I ask at which pressure the maximum zone-centre phonon frequency without LO shift of Ca2SbPO6 (Fm-3m) reaches 823.1 cm⁻¹, within 4.0 cm⁻¹, and answer this with PBE calculations in Quantum ESPRESSO 7.5. The settings available to me were 0, 4, 8 and 12 GPa, and I have no results in between.

I start at 0 GPa and obtain 769.9 cm⁻¹. I began at an extreme of the setting range and obtained a value below the target. That left settings on one side only, and I continued with 8 GPa, which yielded 823.2 cm⁻¹. This is close enough to 823.1 cm⁻¹ to meet the tolerance, and I stopped there.